# Which biaxial strain in the (001) plane gives Si2GeO6 (C222) the wanted volume per atom

At which biaxial strain in the (001) plane does the volume per atom of Si2GeO6 (C222) reach 14.64 Å³, within 0.01 Å³? We answer this with PET-OMat-S+D3(BJ) calculations in UPET. Only the settings -1.5, -1, -0.5 and 0 % are available for runs.

At 0 %, the first calculation yields 14.69 Å³.

It is known that stretching a crystal usually gives it more volume. The value so far is too high, so the next run uses -1 %, with a result of 14.58 Å³.

From the last two runs, a linear estimate gives roughly -0.45 %. The nearest setting is -0.5 %, with a result of 14.64 Å³.

The value is close enough to the target, so the search ends after three runs.

The table below lists all runs described above, in the order in which they were made.

| strain (%) | volume per atom (Å³) |
|---|---|
| 0 | 14.69 |
| -1 | 14.58 |
| -0.5 | 14.64 |